Among 13 sheets that contain germanium, we look for one whose electron affinity comes to 4.144 eV, allowing 0.060 eV either way. We calculate the electron affinity with r2SCAN+rVV10 in VASP, one crystal at a time. The table below lists the band gap of each candidate, known from earlier calculations.

```
candidate,form,band gap (eV)
GeSnSeS,single layer,1.17
GeI2,3 layers,2.27
GeSn2Se6,2 layers,0.68
Ge2Sb2S5,2 layers,0.62
GeSnS3,single layer,2.23
Ge2Sb2Se5,single layer,0.73
GeO,2 layers,1.78
TiGeO3,single layer,1.92
GeSnBi4Te8,single layer,0.86
Ge2TeSe,2 layers,0.97
Sc2Ge2S5,single layer,1.11
GeSnSb4Te8,single layer,0.61
Ge4TeSe3,2 layers,1.20
```

Let us use what is already known about sheets that contain germanium. For these crystals, earlier results show that a larger band gap mostly comes with a smaller electron affinity, and this helps us decide which candidate to try. We start with Ge2Sb2Se5, whose electron affinity comes out as 4.582 eV. The result is above the target. Moving to a larger band gap leads to Sc2Ge2S5, whose band gap is 1.11 eV. The calculation gives 5.037 eV. The result for Sc2Ge2S5 moved away from the target, against the rule of thumb. So the band gap is not all that matters here. We continue the search. Since the value exceeds the target, the next candidate should have a larger band gap. The calculation for TiGeO3, whose band gap is 1.92 eV, gives 4.120 eV. This falls within the tolerance, so the search is complete after three runs, and this crystal is our answer.